Problem: which of 11 crystals that contain germanium has a formation energy of -0.74 eV/atom, within 0.04 eV/atom? We calculate the formation energy one candidate at a time, with PBEsol in VASP. For all candidates, the mean atomic mass is known in advance. The values are as follows.

| candidate | mean atomic mass (u) |
|---|---|
| Zr3Ge3N8 (R3) | 43 |
| Cd2Ge2Bi3P (C2) | 128 |
| CoGe2 (CdI2 type) | 68 |
| MnFe2NiGe2 (P3m1) | 62 |
| NiIrRuGe (P4mm) | 106 |
| GeSn2Pb3 (P3m1) | 155 |
| Co2Pt2SiGe (P-6m2) | 101 |
| Si7Ge3Sn4 (Imm2) | 64 |
| Sc2ZnGeN4 (P-6m2) | 35 |
| LiFe6SiGe3 (R3m) | 53 |
| ZrWGe2O8 (Cmm2) | 46 |

Among crystals that contain germanium, a higher mean atomic mass mostly goes with a higher formation energy. This is known from earlier results. It helps us choose the next candidate.

We start with MnFe2NiGe2. The calculation gives -0.19 eV/atom. We are above the target. We therefore move to a lower mean atomic mass. The candidate Sc2ZnGeN4 has 35 u and gives -0.74 eV/atom. This is within the tolerance. So this crystal is the one we were looking for.